For GaAlN2 (R-3m) we are looking for the biaxial strain in the (11-20) plane that gives a mean nearest-neighbour distance of 2.0502 Å, with a tolerance of 0.0020 Å. The calculations use PET-OMat-S in UPET. The settings we can run are -1, 0, +1 and +2 %, and those are the only ones available to us.

At 0 %, our first calculation comes out at 2.0698 Å.

The result is too high. It helps to recall that stretching a crystal usually moves its atoms apart. Following that, we try -1 %, which gives 2.0488 Å.

This is close enough to 2.0502 Å, and we can stop after two runs.